Finding a suitable band gap on the k-point mesh among crystals that contain antimony

This search looked for a crystal among 13 crystals that contain antimony with a band gap on the k-point mesh of 2.06 eV, within 0.10 eV. The band gap on the k-point mesh was computed one candidate at a time, with PBE+U in VASP 6.6.1. Zero stands for any gap under 0.1 eV. From earlier calculations, the formation energy of every candidate was already known. These values are listed below.

| candidate | formation energy (eV/atom) |
|---|---|
| Sr2GdSbO6 (Fm-3m) | −3.00 |
| Dy2CrSbO7 (Imma) | −3.05 |
| CoSbO3 (Pnma) | −1.46 |
| Cr6BiSbO12 (F-43m) | −1.88 |
| ScV2SbO6 (R3) | −2.54 |
| Ba2VSbO6 (I4/mmm) | −2.71 |
| GdGaSb2 (P6/mmm) | −0.59 |
| Li2Co3SbO8 (R-3m) | −1.76 |
| GdMnSb3 (Pbcm) | −0.47 |
| Sr2VSbO6 (P-1) | −2.73 |
| Rb2Fe2Sb2O7 (P-3m1) | −1.84 |
| Fe4Sb2O9 (Cc) | −1.72 |
| Ni2PbSb3O8 (Ama2) | −1.52 |

The choice was guided by earlier results for crystals that contain antimony, in which a higher formation energy was mostly found together with a smaller band gap on the k-point mesh.

The search began with GdGaSb2. Its band gap on the k-point mesh came out as 0.00 eV. Since the result was below the target, I moved to a lower formation energy and took Cr6BiSbO12 (−1.88 eV/atom). This gave 0.00 eV. Because the result was too low, the search turned to a lower formation energy. Sr2GdSbO6, with a formation energy of −3.00 eV/atom, gave 3.35 eV. From a straight line through the last two results, the target corresponded to a formation energy of about −2.57 eV/atom. Among the candidates left, ScV2SbO6 was nearest at −2.54 eV/atom. Its result was 0.79 eV. A linear estimate based on the last two results gave a formation energy of about −2.77 eV/atom. The closest remaining candidate, Sr2VSbO6 at −2.73 eV/atom, gave 2.02 eV. Since this was close enough to 2.06 eV, this crystal was the one looked for and the search ended after five runs.